The search seeks, among 13 crystals that contain boron, one with a band gap of 2.755 eV to within 0.200 eV, calculating each candidate in turn with r2SCAN in GPAW 26.7.0. All structures are those obtained by prior relaxation with rev-vdW-DF2.

For each candidate the mean atomic mass is known beforehand:

```
candidate    structure  mean atomic mass (u)
InB2P3            Cmcm                 38.23
GaBP2            P-6m2                 35.62
BN                 R3m                 12.41
Ga2BSbN4         P-6m2                 41.01
GaBAsN            P3m1                 42.37
AlB2N3            Fmm2                 15.10
In2B2PN3          Pmm2                 40.53
GaB3AsN3            Cm                 27.39
B6AsN5             R32                 17.48
BN         zinc blende                 12.41
AlGa2BN4         P-6m2                 29.16
BSbN2            P-6m2                 40.15
InB5As6           Amm2                 51.53
```

In earlier results for crystals that contain boron, those with a higher mean atomic mass mostly showed a smaller band gap. Candidates are chosen with this in mind.

Starting with In2B2PN3, the result is 0.000 eV.

Too low, so the search turns to a lower mean atomic mass, choosing AlB2N3 (15.10 u), which gives 2.714 eV.

This meets the target of 2.755 eV within the tolerance, so the crystal is the one looked for.